The question here is at which biaxial strain in the (110) plane the electronic permittivity of Be2C (antifluorite) reaches 7.08, within 0.01. We answer it with PBEsol calculations in VASP 6.6.1. The settings we can run are 0, +0.8, +1.6 and +2.4 %, and those are the only ones available to us.

At 0 %, our first calculation comes out at 7.00. Since the first run sat at one end of the range and its value was already too low, there is only one direction left to go. So we move to +0.8 %, which gives 7.04. The linear estimate from the last two runs is about +1.60 %. We take +1.6 %, the nearest setting we have, which gives 7.08. Close enough, so no further runs are needed.